### Searching among films with (110) faces that contain nitrogen for a given minimum direct gap

Our search covers 10 films with (110) faces that contain nitrogen. The target is a minimum direct gap of 0.320 eV with a tolerance of 0.070 eV. Each step is one calculation with PBE in the unnamed plane-wave code.

The mean nearest-neighbour distance of each candidate has been calculated before. These results are collected below.

```
candidate     crystal structure                    film  mean nearest-neighbour distance (Å)
Sc3InN4(110)             P4/mmm                  11.4 Å                               2.2195
NaGe2N3(110)             Cmc2_1                  15.1 Å                               1.9190
Y2Sc3N5(110)             I4/mmm                   7.1 Å                               2.2392
Al2PN(110)                    –   8 Å, N at the surface                               2.0324
AlN(110)            zinc blende                   4.6 Å                               1.8310
In2PN(110)                    –   8 Å, N at the surface                               2.2867
Sc2AlN3(110)             I4/mmm                   4.4 Å                               2.0532
NbN(110)                 I4_1md                  13.4 Å                               2.1749
B7P5N2(110)                   –  11 Å, N at the surface                               1.8039
Sc4InN5(110)             I4/mmm                   6.8 Å                               2.2094
```

Among films with (110) faces that contain nitrogen, a larger mean nearest-neighbour distance has mostly gone with a smaller minimum direct gap in earlier results. This helps us decide which candidate to try.

Our first calculation is for Sc4InN5(110). The minimum direct gap is 1.034 eV. We are above the target, so the next crystal should have a larger mean nearest-neighbour distance. In2PN(110) fits, with 2.2867 Å, and gives 0.278 eV. This crystal meets the target of 0.320 eV. The search took two runs.